This section searches 10 films that contain gallium for one whose electron affinity is 2.3 eV, within 0.1 eV. Each candidate is calculated separately with r2SCAN in VASP.

For each candidate, the band gap has been determined in earlier calculations:

\begin{tabular}{lrrr}
\hline
candidate & crystal structure & film & band gap (eV) \\
\hline
GaAlP2(11-20) & P3m1 & 3.8 Å & 2.4 \\
MgScGaO4(11-20) & R3m & 6.6 Å & 3.8 \\
GaP(110) & zinc blende & 7.7 Å & 1.5 \\
AlGaInP3(010) & Cm & 7.9 Å & 1.7 \\
Ga2InSb3(100) & I-4m2 & 8.8 Å & 0.7 \\
Ga2In3As5(100) & Imm2 & 8.4 Å & 1.3 \\
Ga3In2As5(010) & Cm & 4.1 Å & 1.9 \\
AlGaPN(11-20) & P3m1 & 3.5 Å & 2.8 \\
Al3GaP2N2(11-20) & P3m1 & 8.7 Å & 1.4 \\
Li3AlGa2Se3S3(010) & Cm & 16.5 Å & 1.5 \\
\hline
\end{tabular}

Among films that contain gallium, earlier calculations indicate that those with a larger band gap generally have a smaller electron affinity, and the selection was made on this basis.

The search begins with Ga3In2As5(010), which gives 3.5 eV. Since the result is too high, MgScGaO4(11-20) is chosen next for its larger band gap of 3.8 eV. Its calculated value is 2.3 eV. This crystal is therefore the one sought.